For GaAlN2 (P3m1), the question is which share of Ga replaced by In brings the lattice parameter c to 5.29 Å within 0.02 Å. Calculations with LDA in CP2K were used to find out. For this part of the report, the only settings that could be modelled were 0, 33.3, 66.7 and 100 %.

The search began with a run at 100 %, giving 5.42 Å. The first run used the setting at one end of the available range, and the value it gave was too high. This meant that only the settings on one side of it were left to try, so the next run used 33.3 %, which gave 5.17 Å. A straight line through the last two runs reaches the target at about 65 %. The nearest available setting is 66.7 %, which gives 5.28 Å. As this falls within the tolerance, no further runs were needed.